Searching among crystals of space group P4/mmm that contain iodine for a target band gap

Out of 12 crystals of space group P4/mmm that contain iodine, I looked for one with a band gap of 0.52 eV, within 0.04 eV. Each candidate was calculated in turn using PBEsol in GPAW.

The mean nearest-neighbour distance of each candidate is already known from earlier calculations and is listed in the table below.

| candidate | mean nearest-neighbour distance (Å) |
|---|---|
| CsGeI2Br | 3.0694 |
| ScP2S4I | 2.4118 |
| ScSb2S4I | 2.6771 |
| RbPbI2Br | 3.2731 |
| NaInICl | 3.0889 |
| Cs2NaInI6 | 3.1318 |
| ScBi2S4I | 2.7543 |
| ScAs2S4I | 2.5149 |
| CsGeI2F | 2.8350 |
| Rb5PI2 | 3.5265 |
| CsPbI2Br | 3.2802 |
| Li2SnPbI6 | 3.3138 |

Earlier results for crystals of space group P4/mmm that contain iodine show that those with a larger mean nearest-neighbour distance mostly have a larger band gap, and this was used to guide the choice of candidates.

The first candidate is NaInICl, and its band gap comes out as 0.76 eV.

Since the result is too high, I moved to CsGeI2F, whose mean nearest-neighbour distance is smaller at 2.8350 Å, and this gives 0.51 eV.

Since this is within the tolerance, the search ended here with the crystal that was being looked for, having needed two runs.